In this exercise we ask at which strain along [010] under uniaxial stress the volume per atom of Ga3In5Te3Se5 (Cm) reaches 29.92 Å³, within 0.02 Å³. We answer the question with SevenNet-l3i5+D3(BJ) calculations in SevenNet. For this task, the runs have been set up at -3, -2, -1 and 0 % and at no other settings.

A first run at 0 % gives a value of 30.07 Å³. Our current result is too high, and we know that stretching a crystal usually gives it more volume. This tells us which side of the range to search, and the next run, with -1 %, gives 29.96 Å³. The direction was right, the distance too small. Going on to -2 %, we get 29.85 Å³. The search ends without a match. The neighbouring settings -2 % and -1 % give results on either side of the target of 29.92 Å³, but neither falls within the tolerance. The closer of the two is -1 %, with 29.96 Å³, and a straight line between the two results would reach the target at about -1.4 %.